This search covers 10 crystals that contain germanium. The goal is a minimum direct gap of 3.148 eV within 0.070 eV, and we calculate candidates one at a time using revTPSS in VASP. The crystal structures used here had been relaxed beforehand with r2SCAN.

For every candidate, the mean atomic mass is known in advance. Here they are:

| candidate | structure | mean atomic mass (u) |
|---|---|---|
| WSi2GeO8 | P3m1 | 37 |
| ZrTi2GeO8 | I-42m | 32 |
| Y3GeN3O2 | Fmm2 | 46 |
| TiGeO4 | Pmc2_1 | 31 |
| Ge3SnO8 | Immm | 39 |
| ScNbSiGeO8 | I-4m2 | 31 |
| Si2GePbO8 | P3 | 39 |
| Ge2PN3 | P2_1 | 36 |
| SiGeO4 | I-4 | 27 |
| Si6Ge3Sn3N16 | P1 | 35 |

In earlier results for crystals that contain germanium, the ones whose mean atomic mass is higher mostly have a minimum direct gap that is smaller, so the mean atomic mass is a useful guide here. We start with WSi2GeO8, which gives a minimum direct gap of 2.597 eV. That is too low, so a crystal with a lower mean atomic mass is next: Si6Ge3Sn3N16, whose mean atomic mass is 35 u. It gives 2.758 eV. Too low a value calls for a lower mean atomic mass. The candidate ZrTi2GeO8, with 32 u, is calculated next and gives 2.848 eV. Below the target. TiGeO4 has a lower mean atomic mass, 31 u, and gives 3.109 eV. With that, the crystal we were after is found, after four runs.